Screening crystals that contain silicon by transverse speed of sound

Which of 9 crystals that contain silicon has a transverse speed of sound of 3.07 km/s, within 0.10 km/s? We calculate the transverse speed of sound with SevenNet-0 in SevenNet, one candidate at a time.

The volume per atom of each candidate is known from earlier calculations and appears below.

| candidate | structure | volume per atom (Å³) |
|---|---|---|
| Si5Ge3 | P-43m | 21.509 |
| NiIr3Si2Ge2 | Fmm2 | 14.290 |
| CuAgSi4As6 | Cm | 22.006 |
| Si5Sn3 | R3 | 23.433 |
| MgSiN2 | I-42d | 10.808 |
| TiSiN2O | Cm | 13.416 |
| SiSn | Imm2 | 27.284 |
| SiGe | Imm2 | 22.041 |
| CoPtSi | half-Heusler | 14.113 |

For crystals that contain silicon, earlier results link a larger volume per atom to a lower transverse speed of sound in most cases. The search uses this to pick candidates.

The first calculation treats Si5Sn3 and yields 1.62 km/s.

The value is too low. Next comes NiIr3Si2Ge2, with a smaller volume per atom of 14.290 Å³, and it gives 1.69 km/s.

Since the value is too low, we choose TiSiN2O, whose volume per atom is smaller at 13.416 Å³. Its result is 4.43 km/s.

That is too high, so the next candidate has a larger volume per atom: CoPtSi, at 14.113 Å³. It gives 1.97 km/s.

No candidate is left to try in the range that matters. The rule guiding the search, together with the results so far, puts the volume per atom of the wanted crystal between 13.416 Å³ and 14.113 Å³. The closest value so far is 1.97 km/s, for CoPtSi. The search ends here.